Screening films with (100) faces that contain palladium by net spin moment per atom

Which of 9 films with (100) faces that contain palladium has a net spin moment per atom of 0.550 μB, to within 0.030 μB? We calculate the net spin moment per atom one candidate at a time with PBEsol in VASP. The mean nearest-neighbour distance of each candidate is known from previous calculations and is given in the table.

| candidate | crystal structure | film | mean nearest-neighbour distance (Å) |
|---|---|---|---|
| FeNi4Pd2(100) | C2/m | 12.7 Å | 2.4635 |
| Co3Pd2Ir(100) | – | 8 Å, Ir at the surface | 2.4286 |
| Ni3CuPd2(100) | – | 13 Å, Cu at the surface | 2.4833 |
| VPd3(100) | I4/mmm | 3.8 Å | 2.5097 |
| Ni4Pd(100) | C2/m | 3.6 Å | 2.3983 |
| Ni2Pd(100) | Immm | 5.2 Å | 2.4451 |
| FeNi3Pd(100) | – | 7 Å, Pd at the surface | 2.4235 |
| Co3CuPd2(100) | – | 8 Å, Cu at the surface | 2.4086 |
| Co6Pd(100) | C2/m | 3.9 Å | 2.3256 |

For films with (100) faces that contain palladium, earlier results suggest that as the mean nearest-neighbour distance rises, the net spin moment per atom tends to fall. That helps in choosing which candidate to try. First we calculate FeNi3Pd(100) and obtain 0.999 μB. The result is above the target. Next is Ni3CuPd2(100), with a larger mean nearest-neighbour distance of 2.4833 Å, which gives 0.431 μB. A straight line through the last two results puts the target at a mean nearest-neighbour distance of about 2.4708 Å. Of the crystals left, FeNi4Pd2(100) comes nearest, at 2.4635 Å, and gives 0.902 μB. The search ends here without a match. Going by the results so far and the rule that guided the search, the crystal we want should have a mean nearest-neighbour distance between 2.4635 Å and 2.4833 Å, but none of the candidates we have not yet tried falls in that range. The closest result was that of Ni3CuPd2(100), at 0.431 μB.